**Finding the strain along [010] under uniaxial stress that gives OsP2 (Pnnm) a chosen volume per atom**

Using PBE in VASP, we search for the strain along [010] under uniaxial stress at which the volume per atom of OsP2 (Pnnm) comes to 15.04 Å³, allowing a deviation of 0.01 Å³. The setting must come from the list -0.8, 0, +0.8 and +1.6 %, as these are the only values at which a run is possible.

The search opens with a run at 0 %. It yields 14.96 Å³. So far the value is too low. Given that stretching a crystal usually gives it more volume, the search turns to +1.6 %, where the calculation yields 15.12 Å³. A linear estimate from the last two runs places the target near +0.80 %. We run at +0.8 %, the closest available setting, and obtain 15.04 Å³. This lies within the tolerance, and the search ends after three runs.

All runs from the preceding discussion appear in the table below in the order of their execution.

<table>
<tr><th>strain (%)</th><th>volume per atom (Å³)</th></tr>
<tr><td>0</td><td>14.96</td></tr>
<tr><td>1.6</td><td>15.12</td></tr>
<tr><td>0.8</td><td>15.04</td></tr>
</table>